A target in-plane stress for In5As4P (I-4): search over the biaxial strain in the (001) plane

The in-plane stress of In5As4P (I-4) is to be brought to −0.521 GPa, within 0.100 GPa. The required biaxial strain in the (001) plane is found by runs with GFN1-xTB, done in tblite. Calculations can be carried out at -2, -1, +1 and +2 %, and at no other settings.

The search is started at −2 %. The result is −1.052 GPa. −1 % is chosen next. The reason is that the current value is too low and more stretching needs more tensile stress. The run at −1 % gives −0.506 GPa. This is within the tolerance, and the search ends.